Finding a crystal of the required mean nearest-neighbour distance among crystals that contain gallium

This search goes through 11 crystals that contain gallium one at a time, calculating the mean nearest-neighbour distance with rev-vdW-DF2 in CP2K 2026.2, until one reaches 2.3175 Å within 0.0300 Å. The mean atomic mass of every candidate is already known and is listed below.

| candidate | mean atomic mass (u) |
|---|---|
| Ga2PCl (P-6m2) | 51 |
| Ga3GeSbSe7 (P3m1) | 80 |
| Li2GaIr (F-43m) | 69 |
| GaInN2 (R-3m) | 53 |
| GaAsTeSe2 (R3m) | 86 |
| GaIn3Sb4 (Amm2) | 113 |
| GaInSbAs (R3m) | 95 |
| LiGaSeS (I2_12_12_1) | 47 |
| Li2AlGaC2 (P-4m2) | 22 |
| GaC (P6_3/mmc) | 41 |
| GaGe2SbTe5 (Cm) | 108 |

Previous results suggest that, for crystals that contain gallium, the mean nearest-neighbour distance is mostly larger where the mean atomic mass is higher. Candidates are picked with this in mind.

We begin with GaAsTeSe2. Its mean nearest-neighbour distance is calculated as 2.7185 Å. Above target, hence a candidate with a lower mean atomic mass: LiGaSeS, with 47 u, giving 2.3811 Å. By a linear estimate the target sits at a mean atomic mass of about 40 u, so the next candidate is GaC, with 41 u, the nearest of those left. Result: 1.9983 Å. Left the search there after three runs. On present results and the search rule, the wanted mean atomic mass lies between 41 u and 47 u, but no candidate left untried comes within those bounds. The nearest miss was LiGaSeS at 2.3811 Å.